Which of the crystals that contain aluminium has the wanted band gap

Target: a band gap of 2.38 eV, give or take 0.20 eV. Candidates: 12 crystals that contain aluminium. Method: r2SCAN+D4 in the unnamed code, one crystal per run.

For every candidate, the formation energy is available from earlier calculations. They are listed below.

| candidate | structure | formation energy (eV/atom) |
|---|---|---|
| AlSb2AsP2 | P3m1 | -0.04 |
| La2AlInO6 | R-3 | -3.22 |
| LiAlS2 | P6_3/mmc | -1.28 |
| Al5Ga3Sb4As4 | Cm | -0.17 |
| Al6AsPN4 | P3m1 | -0.99 |
| AlN | wurtzite | -1.68 |
| Al5As2P3 | R3m | -0.68 |
| Zn2AlAgO4 | I-42m | -1.85 |
| Al3In2As3P2 | R3m | -0.51 |
| Al2InSb2As | Cm | -0.31 |
| Al4Se3S | P3m1 | -0.87 |
| Al2Ga3BiAs4 | R3m | -0.37 |

For crystals that contain aluminium, earlier results point one way: a higher formation energy mostly comes with a smaller band gap. The choice of candidate follows this.

Al4Se3S first. Its band gap is 1.64 eV. The value falls short. A lower formation energy should help, so LiAlS2, at -1.28 eV/atom. It gives 2.39 eV. So this is the crystal we were looking for.